Finding the strain along [0001] under uniaxial stress at which ZrMoS4 (P-6m2) has the wanted uniaxial stress

At which strain along [0001] under uniaxial stress does ZrMoS4 (P-6m2) reach a uniaxial stress of 0.650 GPa, within 0.070 GPa? We settle this with PBE+D3(BJ) calculations done in GPAW 26.7.0. The calculations can be done at -1.6, -0.8, +0.8 and +1.6 % and at no other settings.

At +1.6 %, the starting point, the result is 0.803 GPa. Our current value was too high. Physics helps here: more stretching needs more tensile stress. That fixes the side of the next setting, −0.8 %, and the run there gave −0.493 GPa. The target is now bracketed by −0.8 % and +1.6 %. A run at +0.8 %, in between, gives 0.431 GPa. No available setting meets the tolerance. The neighbours +0.8 % and +1.6 % bracket the target of 0.650 GPa, yet both miss it. Of the two, +1.6 % comes closest with 0.803 GPa, and interpolating linearly between them puts the target near +1.27 %.